For HfWO4 (Cmmm), we look for the thickness of a film with (010) faces at which the density of states near the Fermi level comes to 0.631 states/eV per atom within 0.002 states/eV per atom. All runs use WC and are done in SIESTA 5.4.2. Before these calculations, all structures had been relaxed with r2SCAN. Runs can be done at 3.5, 6.9, 10.4 and 13.9 Å, but not at any setting in between or beyond.

We start at 3.5 Å and get 0.476 states/eV per atom. Starting at one end of the range gave a value below what we want. From here the search can only go one way, so we try 10.4 Å. The result is 0.626 states/eV per atom. The last step went the right way but not far enough, so the next run is at 13.9 Å, further on. It gives 0.630 states/eV per atom. That is close enough to the target of 0.631 states/eV per atom, so the search ends after three runs.